To find which of 9 crystals of space group P2_1/c has a shear modulus of 67.3 GPa within 3.0 GPa, candidates are calculated one at a time with SevenNet-0+D3(BJ) in SevenNet. The candidates and their formation energy, as found in earlier calculations, are as follows.

| candidate | formation energy (eV/atom) |
|---|---|
| ScAl2InO6 | -2.72 |
| ZnSnN2 | -0.03 |
| YScAl2O6 | -3.21 |
| P2Se3 | -0.01 |
| Sc2ZnSiO6 | -2.92 |
| MgNb2O6 | -2.66 |
| LuScAl2O6 | -3.24 |
| C5Br4 | 0.07 |
| YTaO4 | -3.28 |

In earlier results for crystals of space group P2_1/c, formation energy and shear modulus have mostly moved in opposite directions, a higher formation energy going with a lower shear modulus. This helps decide which candidate to try.

First, MgNb2O6 is calculated. Its shear modulus is 58.4 GPa. Since the value is too low, the search turns to a lower formation energy, choosing YScAl2O6 (-3.21 eV/atom). It gives 67.5 GPa. Since the value is within the tolerance, this crystal is the answer, and no further crystals need to be checked.